We want to know at which strain along [100] under uniaxial stress the mean nearest-neighbour distance of MnFe3Pd2Pt2 (Pmmm) comes to 2.614 Å, allowing a deviation of 0.002 Å. Calculations with PBEsol in the unnamed code give the answer. The runs can only be made at the following settings: -2.4, -1.2, 0 and +2.4 %.

The search begins with a run at −2.4 %, which gives 2.597 Å. We know that stretching a crystal usually moves its atoms apart. With the current value too low, this points to 0 % as the next setting, which gives 2.609 Å. The direction is right and the step too small. The next run, at +2.4 %, gives 2.621 Å. No available setting meets the tolerance. The neighbouring settings 0 % and +2.4 % give results on either side of 2.614 Å, and of these 0 % comes closest with 2.609 Å. Interpolating linearly between them, the target would be reached at about +1.0 %.